### Determination of the number of layers at which CdCl2 (R-3m) attains a target minimum direct gap

For CdCl2 (R-3m), the number of layers giving a minimum direct gap of 5.233 eV, with a tolerance of 0.020 eV, was searched for. The calculations were carried out at the HSE06@PBE level using GPAW 26.7.0. The geometries used were obtained from a preceding relaxation with PBE+D3(BJ). Only the settings 1, 2, 3 and 4 layers can be used for the runs.

Initially, 4 layers was used, and 4.894 eV was obtained. A value below the target was obtained in the first run, which used a setting at one end of the range. The search is therefore continued on the one remaining side, with 2 layers. The result is 5.024 eV. The previous change proved too small. Proceeding in the same direction, a run at 1 layer was carried out and yielded 5.239 eV. This lies within the tolerance, and the search is ended.